We want to find the biaxial strain in the (0001) plane at which ZrSnSe4 (P-3m1) has a strain normal to the plane of -1.2 %, to within 0.1 %. The calculations use PBE+D3(BJ) in GPAW. In this set of calculations, runs are possible at -2, -1, +1 and +2 % and nowhere in between.

Our first calculation is at -1 %, and it gives 0.6 %. We are too high at the moment. Recall that a crystal that is stretched in a plane usually gets thinner across it. Following that, we try +1 % next, which gives -0.6 %. From a linear estimate, the target should lie near +2.0 %. The closest setting available is +2 %, giving -1.3 %. This lands close enough to -1.2 %, and we stop.

All runs so far, listed in the order they were done:

| strain (%) | normal strain (%) |
|---|---|
| -1 | 0.6 |
| 1 | -0.6 |
| 2 | -1.3 |